A search over the pressure for a wanted lattice parameter a of Co3PtSi2Ge2 (Pm)

For Co3PtSi2Ge2 (Pm), the pressure is to be found at which the lattice parameter a comes to 5.2219 Å ± 0.0030 Å. Each setting is calculated with PBEsol in Quantum ESPRESSO. We can perform runs at 0, 3, 6 and 12 GPa, but at no other settings.

At 3 GPa, the starting point, the calculation gives 5.2634 Å.

The value so far is too high. Since pressure usually shortens the lattice parameters, the next run moves to 6 GPa, which gives 5.2485 Å.

A straight line through the last two runs reaches the target at about 11.4 GPa. The nearest available setting is 12 GPa, which gives 5.2205 Å.

The result lies close enough to the target of 5.2219 Å, and the search stops after three runs.